**Search over strain along [001] under uniaxial stress for a set volume per atom in SiO2 (C222_1)**

Calculations with PBEsol, run in the unnamed plane-wave code, are used to find the strain along [001] under uniaxial stress at which SiO2 (C222_1) has a volume per atom of 15.311 Å³ to within 0.030 Å³. The available settings are limited to 0, +1.5, +3 and +4.5 %.

Starting at +3 % gives 15.753 Å³. +1.5 % is chosen next because the value is too high and stretching a crystal usually gives it more volume. It gives 15.532 Å³. Drawing a straight line through the last two results gives about 0.0 %, so the next run is at 0 %, the nearest setting. It gives 15.299 Å³. The result is close enough to the target, and no further runs are needed.